To find the biaxial strain in the (100) plane that brings the density of Na2Zn2O3 (P2_1/c) to 4.31 g/cm³ (within 0.01 g/cm³), I ran a series of PBEsol calculations with Quantum ESPRESSO. The choice is limited to -3.6, -2.4, -1.2 and 0 %, so any answer has to be one of those.

The first run, at -2.4 %, gives 4.29 g/cm³. The value so far is too low. Since stretching a crystal usually lowers its density, the next setting to try is -3.6 %, and that gives 4.34 g/cm³. So the search finishes without a setting that works. The target 4.31 g/cm³ lies between the values for the adjacent settings -3.6 % and -2.4 %, and neither is within tolerance. -2.4 % is the nearer of the two at 4.29 g/cm³. Drawing a straight line between them gives an estimate of about -2.9 %.